Among 12 crystals that contain cadmium, one with a formation energy of -1.1639 eV/atom, within 0.0600 eV/atom, was sought by calculating candidates in sequence with VASP and rev-vdW-DF2. The search draws on the known mean atomic mass of each candidate, given in this table.

| candidate | mean atomic mass (u) |
|---|---|
| Cd2Bi2Se5 (P-3m1) | 115 |
| CdCu2GeTe4 (I-42m) | 103 |
| CdPb2Br6 (P3m1) | 112 |
| CdSnI3Br (Cm) | 115 |
| CdSe (P6_3/mmc) | 96 |
| CdMoTeO6 (P-42_1m) | 48 |
| CdSnO2 (Cm) | 66 |
| CdSiF6 (P4/mmm) | 32 |
| ZnCdGe2O4 (Cm) | 48 |
| CdCuO2 (P4/nmm) | 52 |
| CdGeSe (P3m1) | 88 |
| Cd2SeS (P4/mmm) | 84 |

Among crystals that contain cadmium, a higher mean atomic mass has mostly gone with a higher formation energy in earlier results. This guided the choice of candidates. I began with CdMoTeO6, which gave -1.6660 eV/atom. This is too low, so I turned to a crystal with a higher mean atomic mass: CdSnO2, whose mean atomic mass is 66 u. It gave -1.1910 eV/atom. That places the crystal within the tolerance, and the search among the candidates ended there.